Which of 12 crystals that contain iridium has a mean nearest-neighbour distance of 2.54 Å, within 0.01 Å? The mean nearest-neighbour distance is calculated with PET-OMAD-S in UPET, one candidate at a time.

Each candidate comes with a known mean atomic mass:

| candidate | mean atomic mass (u) |
|---|---|
| Nb3Ir (Pm-3n) | 117.7 |
| PdIr (R-3m) | 149.3 |
| Ti2IrMo (Heusler) | 96.0 |
| IrSbSe (P2_13) | 131.0 |
| ZrZnIr2 (Heusler) | 135.3 |
| Pt3Ir (Cu3Au type) | 194.4 |
| IrRuSi2 (P4/mmm) | 87.4 |
| NbIr (Pmma) | 142.6 |
| TiIrO4 (Cmmm) | 50.7 |
| YIr (CsCl type) | 140.6 |
| CuIr2 (I4/mcm) | 149.3 |
| CuIr (WC type) | 127.9 |

Among crystals that contain iridium, a higher mean atomic mass usually goes with a larger mean nearest-neighbour distance. The search uses this as a guide. The first calculation is for NbIr. It yields 2.75 Å. This is above the target. A candidate with a lower mean atomic mass should help, and Nb3Ir has one, at 117.7 u. Its result is 2.63 Å. By a linear estimate, the target sits at a mean atomic mass of about 99.0 u. The best match left is Ti2IrMo, whose mean atomic mass is 96.0 u. The calculation gives 2.67 Å. Against expectation, the result for Ti2IrMo drifts away from the target. So the mean atomic mass is only part of the picture. The search carries on. We are above the target, so we go to IrRuSi2, whose mean atomic mass of 87.4 u is lower. This gives 2.54 Å. That makes this crystal the answer. It took four runs to find it.